# Matching a required bulk modulus among crystals that contain titanium

Task: find which of 14 crystals that contain titanium has a bulk modulus of 103.24 GPa, within 6.00 GPa. Bulk modulus is calculated one candidate at a time with PET-OMat-S in UPET.

Earlier calculations provide the following formation energies for the candidates.

```
candidate    structure  formation energy (eV/atom)
Ti2NiPtSi2      Pmn2_1                     -0.9066
Ti2CoCu             Pm                     -0.2151
Ti2TaAlRu4      P4/mmm                     -0.7197
Ti4CoNiCu2        P4mm                     -0.1975
Ti2CoCuSn2        P3m1                     -0.2817
TiTaCoRu          P4mm                     -0.4003
TiNbCu3           I4mm                      0.0210
TiAlAg6           Pmm2                      0.0209
TiNbAl2Ru4      P4/mmm                     -0.6951
SrLiTiH6         F-43m                     -0.2208
Ti2TaVSi4         Pmmm                     -0.3977
Ti2VNiSi4           Pm                     -0.4502
Ti3NbSi4Ge4         C2                     -0.4686
TiGa12            Im-3                     -0.0802
```

Earlier results for crystals that contain titanium show that those with a higher formation energy mostly have a lower bulk modulus. This guides the choice of the next candidate. First run: Ti2VNiSi4, giving 146.55 GPa. The value is too high. SrLiTiH6, whose formation energy is higher at -0.2208 eV/atom, gives 36.15 GPa. The last two results, joined by a straight line, point to a formation energy of about -0.3602 eV/atom. Next is Ti2TaVSi4 (-0.3977 eV/atom): 150.60 GPa. A straight line through the last two results puts the target at a formation energy of about -0.3245 eV/atom. Closest among those left is Ti2CoCuSn2 (-0.2817 eV/atom), which gives 104.58 GPa. This is close enough to 103.24 GPa. The crystal sought has been found after four runs.